**Finding a match for a specified band gap among crystals of space group R3m that contain nitrogen**

We searched among 10 crystals of space group R3m that contain nitrogen for one with a band gap of 2.3 eV, within 0.1 eV, calculating the band gap with HSE06 in the unnamed code for one candidate at a time. Structural relaxation had been carried out separately with r2SCAN before the properties were computed. As a guide to the search, the table below lists the mean atomic mass of each candidate, which is already known.

| candidate | mean atomic mass (u) |
|---|---|
| In2SbN | 91.35 |
| AgCSN | 41.49 |
| Ga5AsP3N | 53.05 |
| YSc2AlN4 | 32.73 |
| Al3GaInN5 | 33.55 |
| ScBN2 | 20.95 |
| Ti2InN | 56.14 |
| Al5AsP3N | 31.68 |
| In5AsP3N | 75.60 |
| Ga2In5N7 | 57.97 |

The choice of candidates was guided by earlier results for crystals of space group R3m that contain nitrogen, in which a higher mean atomic mass mostly goes together with a smaller band gap.

1. For the first candidate, In2SbN, we obtain a band gap of 0.0 eV.
2. The value falls short of the target, and we therefore selected Ti2InN, whose mean atomic mass of 56.14 u is lower. Its calculation gives 0.0 eV.
3. This is below the target, so we turned to a crystal with a lower mean atomic mass, namely ScBN2 (20.95 u), which gives 3.6 eV.
4. A straight line through the last two results puts the target at a mean atomic mass of about 33.66 u. Of those left, Al3GaInN5 comes nearest (33.55 u), and it gives 2.3 eV.

With agreement within the tolerance, this crystal is the one sought, found after four runs.